### Finding the isotropic strain that gives NbN (rock salt) a set volume per atom

At which isotropic strain does the volume per atom of NbN (rock salt) come to 10.8 Å³? We accept results within 0.1 Å³. The calculations use PBE in the unnamed code. Only the following settings are possible for the runs: -3.01, -2.43, -1.9 and 0 %.

The first run is at -1.9 %. It gives 10.2 Å³. It is known that a stretched lattice has more volume per atom. The current value is too low, so the next setting was 0 %. This run gave 10.8 Å³. This is within the tolerance, and the search is finished.